Calculations with PBEsol in VASP 6.6.1 search 13 crystals that contain strontium for a Debye temperature of 297.31 K, within 10.00 K, one candidate at a time. The table below collects the mean nearest-neighbour distance of every candidate, taken from earlier calculations.

| candidate | structure | mean nearest-neighbour distance (Å) |
|---|---|---|
| SrGaGeH | P3m1 | 2.11 |
| Sr2TiPbO6 | Fm-3m | 2.14 |
| Sr3VO4 | Pm-3m | 2.47 |
| SrCa | P4/mmm | 4.01 |
| SrCa3Te4 | Pm-3m | 3.19 |
| K2SrNb2O7 | I4/mmm | 2.14 |
| SrZrN2 | R-3m | 2.35 |
| SrCu5 | P6/mmm | 2.57 |
| SrIF | P4/nmm | 2.79 |
| SrSiAs2 | I-42d | 2.54 |
| BaSrMo2O8 | I-4 | 1.92 |
| SrRh2P2 | I4/mmm | 2.51 |
| Sr2TeS | P4/mmm | 3.17 |

Earlier results indicate that, within crystals that contain strontium, the Debye temperature is mostly lower where the mean nearest-neighbour distance is larger. This trend guides the selection.

First in line is Sr3VO4, with a calculated Debye temperature of 478.32 K. Since the value is too high, the search moves to SrCa3Te4, whose mean nearest-neighbour distance is larger at 3.19 Å. Its result is 237.49 K. A linear estimate calls for a mean nearest-neighbour distance of about 3.01 Å. The nearest candidate still untried is Sr2TeS, at 3.17 Å, and its result is 256.30 K. The result falls short of the target. We turn to a crystal with a smaller mean nearest-neighbour distance, SrCu5 with 2.57 Å, and obtain 299.83 K. The search therefore ends with this crystal, after four runs.